# Biaxial strain in the (0001) plane needed for Mg3Hg2SeS4 (R3m) to reach a target in-plane stress

Calculations with PW91 in SIESTA 5.4.2 were run to find the biaxial strain in the (0001) plane that brought the in-plane stress of Mg3Hg2SeS4 (R3m) to 1.7 GPa within 0.2 GPa. No runs could be made outside the settings -2, -1, +1 and +2 %.

A first calculation at -1 % returned -0.9 GPa.

Because more stretching needs more tensile stress, and because the value so far was too low, the search continued with +2 %. This run gave 1.7 GPa. This satisfied the target value, 1.7 GPa, within the tolerance. The search was stopped after two runs.